Using r2SCAN in VASP, we calculate the basal-plane phonon-limited electron mobility at 300 K of 8 crystals that contain hafnium one by one until a value of 277 cm²/(V s), within 10 cm²/(V s), is found. The mobility also draws on other calculations: HSE06 bands from VASP, and GGA electron–phonon couplings from Quantum ESPRESSO. As a starting point, earlier calculations supply the band gap of each candidate, summarised below.

| candidate | band gap (eV) |
|---|---|
| MgHfN2 (R-3m) | 1.641 |
| HfZnN2 (P3m1) | 2.700 |
| HfSnO3 (R3m) | 3.140 |
| HfTiN2O (I4mm) | 1.402 |
| HfPbO3 (R3m) | 3.489 |
| HfGeO3 (R3m) | 4.034 |
| HfSnS4 (I-4) | 1.915 |
| CaHfN2 (R-3m) | 0.909 |

Among crystals that contain hafnium, a larger band gap mostly goes with a lower basal-plane phonon-limited electron mobility at 300 K, as earlier results show. This tells us which candidates to try first.

Starting with HfSnS4, we obtain a basal-plane phonon-limited electron mobility at 300 K of 42 cm²/(V s). To raise the value, the next candidate is CaHfN2, with a smaller band gap, namely 0.909 eV. Its result is 333 cm²/(V s). If the value changed linearly with the band gap, the target would lie at about 1.103 eV. Of the candidates still open, HfTiN2O (1.402 eV) is the closest, and it gives 223 cm²/(V s). At this point the search has come up empty. Read through the rule that steered the search, the results so far suggest that the crystal we want should have a band gap between 0.909 eV and 1.402 eV. None of the candidates we have not yet tried has a value in that window. Of all the crystals computed, HfTiN2O came closest, at 223 cm²/(V s).